### Selecting among crystals of space group P4/mmm by effective electron mass

Target: an effective electron mass of 0.328 mₑ, within 0.020 mₑ, among 13 crystals of space group P4/mmm. Each candidate is calculated with LDA in the unnamed code, one after the other.

For each candidate, the band gap is already known from earlier calculations:

| candidate | band gap (eV) |
|---|---|
| CsPbBr2Cl | 1.2 |
| LaAl2BiO6 | 3.1 |
| SrCaSn2O6 | 1.9 |
| LuAl2BiO6 | 2.5 |
| CsPbBrCl2 | 1.2 |
| Zr3HfO8 | 3.3 |
| CaSn2PbO6 | 1.9 |
| Zr3SiO8 | 0.7 |
| LuSc2BiO6 | 1.3 |
| BaCaZr2O6 | 3.2 |
| LaScAl2O6 | 2.0 |
| ScAl2BiO6 | 2.0 |
| LaLuAl2O6 | 3.2 |

In crystals of space group P4/mmm, the effective electron mass is mostly larger when the band gap is larger, as earlier results show. The search uses this trend to pick candidates.

1. The search starts with Zr3HfO8, which gives 0.765 mₑ.
2. The result lies above the target. Next is LuSc2BiO6, whose band gap of 1.3 eV is smaller, and the calculation gives 0.296 mₑ.
3. The result lies below the target. Next is SrCaSn2O6, whose band gap of 1.9 eV is larger, and the calculation gives 0.230 mₑ.
4. Against expectation, SrCaSn2O6 moves the result away from the target. Since band gap does not account for everything, the search proceeds. With the value too low, LuAl2BiO6 follows, with a larger band gap of 2.5 eV. It yields 0.326 mₑ.

The result is close enough to the target, and the search stops at this crystal.